At which biaxial strain in the (0001) plane does the density of MnRuAs (P-62m) come to 8.621 g/cm³, within 0.010 g/cm³? This is determined by calculations with MACE-MPA-0 in MACE 0.3.16. The available settings are limited to -3, -2, -1 and 0 %, and no runs are possible in between.

A first run at 0 % gives a value of 8.545 g/cm³. Status: the value is too low. It is known that stretching a crystal usually lowers its density. Setting -1 % lies on the side this indicates, and its result is 8.626 g/cm³. This is within tolerance of the target, and the search ends.